Among 10 films that contain tellurium, I searched for one with an electron affinity of 3.287 eV, to within 0.050 eV, calculating candidates one by one with rSCAN in VASP 6.6.1. The geometries come from an earlier relaxation with PBE. The band gap of each candidate is known from earlier calculations:

```
candidate,crystal structure,film,band gap (eV)
Ba2Te3(110),I4_1md,4.7 Å,1.54
MgTe(110),zinc blende,11.5 Å,2.85
GeSnTeS(010),Cm,8.4 Å,0.99
Sb2Te2Se(010),Pm,14.7 Å,0.48
RuTeSe(100),Pmn2_1,9.9 Å,0.17
MgHg2Te2Se(100),I-4m2,6.9 Å,1.03
HgCdTe2(11-20),R3m,4.7 Å,1.83
TlMo3Te3(0001),P6_3/m,9.2 Å,0.19
KInTe2(101),I4/mcm,8.5 Å,1.62
Ge2SnTe2Se(11-20),P3m1,8.5 Å,0.87
```

Among films that contain tellurium, a larger band gap has mostly gone with a smaller electron affinity in earlier results, so I let that guide which candidate to try. Starting with RuTeSe(100), I obtain an electron affinity of 4.931 eV. Too high, so I move to a larger band gap and pick HgCdTe2(11-20) (1.83 eV). The result is 3.680 eV. The result is too high. Next is MgTe(110), whose band gap is larger at 2.85 eV, and it gives 3.287 eV. So this is the one, found after three runs.